**Selection of crystals of four elements by refractive index**

The aim is to identify, among 11 crystals of four elements, a crystal whose refractive index is 1.85 within 0.03. Calculations with PBE in VASP 6.6.1 are performed on one candidate at a time. The minimum direct gaps of the candidates are known from previous calculations and are given below.

```
candidate           minimum direct gap (eV)
Y2AlInN4 (I-4m2)                       1.75
Mg4SiSnO8 (F-43m)                      3.04
ScInCu2O4 (P2/m)                       1.31
K2TaNbO6 (Pmm2)                        2.12
BaSrHf2O6 (Imm2)                       3.87
Mg2TiSnO6 (P4mm)                       2.63
KLaTi2O6 (Amm2)                        2.49
Cs2AgSbCl6 (Fm-3m)                     2.36
Cs2ScAgCl6 (Fm-3m)                     3.34
LaTiBiO6 (P312)                        1.80
Ba2HfTiO6 (P4mm)                       2.45
```

Among crystals of four elements, previous calculations indicate that a larger minimum direct gap generally accompanies a lower refractive index. The search is directed accordingly.

The first calculation concerns ScInCu2O4 and yields a refractive index of 2.37. This result is too high, so a crystal with a larger minimum direct gap is taken next: KLaTi2O6, whose minimum direct gap is 2.49 eV. It gives 2.47. The calculation for KLaTi2O6 departs from the target rather than approaching it. This indicates that other factors besides the minimum direct gap play a part. The search goes on. Since the value exceeds the target, the search turns to a crystal with a larger minimum direct gap, namely Cs2ScAgCl6 (3.34 eV). The result is 1.83. This crystal is therefore the one sought, and the search concludes.